At which pressure does the volume per atom of LaSb (rock salt) come to 33.367 Å³, within 0.060 Å³? We determine this with AM05 in VASP 6.6.1. The available settings are 0, 0.5, 1 and 2 GPa, and no others.

Our first run uses 2 GPa and returns 32.559 Å³.

The current result is too low. It is known that pressure lowers the volume per atom. The search accordingly steps to 0.5 GPa, where the value becomes 33.388 Å³.

This is close enough to the target of 33.367 Å³, which ends the search after two runs.